Goal: a strain normal to the plane of -0.441 % for ZrHf2SeS5 (P3m1), within 0.060 %, by choice of biaxial strain in the (0001) plane. The runs are done with PBE+D3(BJ) in GPAW 26.7.0. Only the settings -1.5, -0.75, +0.75 and +1.5 % are available for runs.

At -1.5 %, the first calculation yields 0.548 %. It is known that a crystal that is stretched in a plane usually gets thinner across it. The value so far is too high, so the next run uses +0.75 %, with a result of -0.302 %. The last step went the right way but not far enough. The next run, at +1.5 %, gives -0.619 %. The target of -0.441 % falls between the results for +0.75 % and +1.5 %. These are neighbouring settings, and no setting between them is available. Neither result is close enough. The nearest is +0.75 %, with -0.302 %, and a straight line between the two results reaches the target at roughly +1.08 %.